We search 10 crystals of space group Pm-3m for a Debye temperature of 259.4 K. The tolerance is 8.0 K. Candidates are calculated one at a time with PET-OMat-S in UPET 0.3.1. The following table lists the mean nearest-neighbour distance of the candidates. All values come from earlier calculations.

\begin{tabular}{lr}
\hline
candidate & mean nearest-neighbour distance (Å) \\
\hline
Mn3InC & 2.1213 \\
Mg8SiGe3 & 2.7651 \\
Sc3InB & 2.5397 \\
Cr3CuN & 2.0476 \\
ZnNi3C & 2.0365 \\
Fe3PdN & 2.0963 \\
ZrHf3N4 & 2.2745 \\
La4SeS3 & 2.9686 \\
SrB6 & 1.8987 \\
ZnCr3N & 2.0783 \\
\hline
\end{tabular}

Earlier results on crystals of space group Pm-3m help here. Where the mean nearest-neighbour distance is larger, the Debye temperature is mostly lower. The next candidate is chosen on this basis.

The search begins with Mn3InC, which gives 390.9 K.

The last result is too high. So the next candidate has a larger mean nearest-neighbour distance: Sc3InB, at 2.5397 Å. It gives 404.0 K.

Sc3InB did not behave as the rule of thumb predicts. Its result is further from the target. The mean nearest-neighbour distance is only part of the picture. We are above the target. We pick a crystal with a larger mean nearest-neighbour distance. That is Mg8SiGe3, with 2.7651 Å, and it gives 447.3 K.

The result for Mg8SiGe3 moved away from the target, against the rule of thumb. So the mean nearest-neighbour distance is not all that counts. The search continues. We are above the target. We pick a crystal with a larger mean nearest-neighbour distance. That is La4SeS3, with 2.9686 Å, and it gives 256.1 K.

That crystal meets the target of 259.4 K. The search ends after four runs.